# Adjusting the biaxial strain in the (0001) plane to set the mean nearest-neighbour distance of Ti4AlGeC2 (P-6m2)

We sought the biaxial strain in the (0001) plane at which Ti4AlGeC2 (P-6m2) had a mean nearest-neighbour distance of 2.3161 Å, within 0.0020 Å, and answered the question with PET-OMat-S in UPET. Calculations could be performed at -1.2, 0, +1.2 and +2.4 %, and at these settings alone.

At 0 %, the first calculation yielded 2.2933 Å. So far the result had been too low. It is known that stretching a crystal usually moves its atoms apart. The search therefore moved to +1.2 %, and this gave 2.3051 Å. A linear estimate from the last two runs placed the target near +2.3 %. The run was made at the nearest available setting, +2.4 %, and gave 2.3169 Å. This result met the target of 2.3161 Å within the tolerance, which ended the search after three runs.